### Hunting through crystals that contain carbon for a target maximum zone-centre phonon frequency without LO shift

Using PET-OMAD-S in UPET 0.3.1, I searched 11 crystals that contain carbon for a maximum zone-centre phonon frequency without LO shift of 811.7 cm⁻¹, within 10.0 cm⁻¹, one calculation at a time.

I started from the known mean atomic mass of each candidate:

```
candidate,structure,mean atomic mass (u)
Ti2Al3C4,P6_3/mmc,24.97
Sn9C,Cm,108.04
ScRh6C2S2,Pm,68.23
ZrHf2C2N,P3m1,81.04
HfTa2Nb2C5,Cm,78.63
Zr3Ge4Sn2C,Imm2,81.36
Hf3Nb2CN4,R-3m,78.93
Ta5WC6,Cmmm,96.72
TaSi5Ge3C3,P3m1,47.94
Ta5NbC6,P-3m1,89.14
ZrSi6Ge2C5,R3m,33.22
```

Earlier results offer a useful hint for crystals that contain carbon. Those with a higher mean atomic mass mostly have a lower maximum zone-centre phonon frequency without LO shift, so I chose with that in mind. The first candidate is Zr3Ge4Sn2C, and its maximum zone-centre phonon frequency without LO shift comes out as 499.9 cm⁻¹. The value is too low, so the next candidate has a lower mean atomic mass: Ti2Al3C4, at 24.97 u, giving 894.5 cm⁻¹. Fitting a straight line to the last two results suggests a mean atomic mass of about 36.80 u. The nearest remaining candidate, ZrSi6Ge2C5 with 33.22 u, gives 872.6 cm⁻¹. The linear estimate from the last two results is a mean atomic mass of about 56.16 u. TaSi5Ge3C3, with 47.94 u, is nearest among those left and gives 751.5 cm⁻¹. The window I ended up with runs from 33.22 u to 47.94 u. That is where the mean atomic mass of the crystal I wanted ought to fall, given the rule I followed and the numbers from four runs. But none of the candidates I had yet to try has a mean atomic mass inside it. The closest was TaSi5Ge3C3, at 751.5 cm⁻¹.